Dependence of the lattice parameter b of CsBSe3 (P2_1/c) on share of B replaced by Ga

Calculations with PBE, carried out in VASP 6.6.1, are used to find the share of B replaced by Ga that brings the lattice parameter b of CsBSe3 (P2_1/c) to 13.1241 Å, within 0.0100 Å. Runs exist for 0, 25, 50, 75 and 100 % only.

The search begins at 25 %, with a result of 13.2062 Å.

Since one run cannot show the direction, a second is made at 50 % after this high value. It returns 13.2481 Å.

Going the other way, to 0 %, gives 13.1235 Å.

That result meets the target of 13.1241 Å within the tolerance, so no further runs are needed.

For exactly 13.1241 Å, interpolating between runs gives a setting of about 0.2 %.